Using VASP with r2SCAN, we search for the biaxial strain in the (0001) plane at which the mean nearest-neighbour distance of BaHfSi3O9 (P-6c2) equals 1.7369 Å within 0.0006 Å. The runs are restricted to -0.8, 0, +0.8 and +1.6 %, and no other settings can be used.

The first run, at -0.8 %, gives 1.7300 Å.

At this stage the value is too low. We know that stretching a crystal usually moves its atoms apart, so we move to 0 % and obtain 1.7328 Å.

From a straight line through the two most recent points, the target lies near +1.17 %. At +0.8 %, the nearest available setting, the result is 1.7358 Å.

Not far enough yet, so the next run goes further, to +1.6 %. The result is 1.7389 Å.

The search ends without a match. Settings +0.8 % and +1.6 % are neighbours and their results lie on either side of 1.7369 Å, but both miss the tolerance. Of the two, +0.8 % comes closest with 1.7358 Å. Joining the two results with a straight line gives an estimate of about +1.08 % for the target.

The runs discussed so far are summarised below, in the order in which they were performed.

```
strain (%)  mean nearest-neighbour distance (Å)
-0.8                                     1.7300
0                                        1.7328
0.8                                      1.7358
1.6                                      1.7389
```